We look for the biaxial strain in the (001) plane at which SiGeO4 (Cmmm) has a strain normal to the plane of −2.04 %, within 0.20 %, and run rigid-ion Morse calculations in LAMMPS 22 Jul 2025 to find it. Only -3, -1.5, +1.5 and +3 % are available as settings for the runs.

We begin with −1.5 %, which gives 1.16 %.

So far the result is too high. We know that a crystal that is stretched in a plane usually gets thinner across it, so the next run uses +3 % and gives −1.92 %.

With this result inside the tolerance, the search is complete.